**The formation energy of crystals that contain titanium and the search for a target value**

Among 8 crystals that contain titanium, the one with a formation energy of −0.7271 eV/atom, within 0.0900 eV/atom, is sought. The formation energy is calculated for one candidate at a time, with MACE-MPA-0 in MACE 0.3.16. Earlier work provides mean nearest-neighbour distance for each candidate, as listed in the following table.

```
candidate     structure  mean nearest-neighbour distance (Å)
TiTaPb2O6        P4/mmm                                2.153
ZrTi5CrN7          I4mm                                2.071
Ti3Pd2PtGe3        Amm2                                2.567
Sr2ZrTiO6          Pmm2                                2.091
NaLiTiCu2Se4      P-42m                                2.498
KLaZrTiO6           I-4                                2.123
ZrTi2GeO8         I-4m2                                1.850
NaLaTi2O6          Pmm2                                2.071
```

Earlier results are available for crystals that contain titanium. They show that those with a larger mean nearest-neighbour distance mostly have a higher formation energy, and the candidates are chosen accordingly.

A first calculation is made for TiTaPb2O6. It gives −2.3609 eV/atom. This is too low. So a crystal with a larger mean nearest-neighbour distance is taken next: NaLiTiCu2Se4, with 2.498 Å. It gives −0.8766 eV/atom. A straight line through the last two results puts the target at a mean nearest-neighbour distance of about 2.533 Å. Of the crystals left, Ti3Pd2PtGe3 comes nearest, with 2.567 Å. It gives −0.7114 eV/atom. The target of −0.7271 eV/atom is met by this crystal. The search stops here.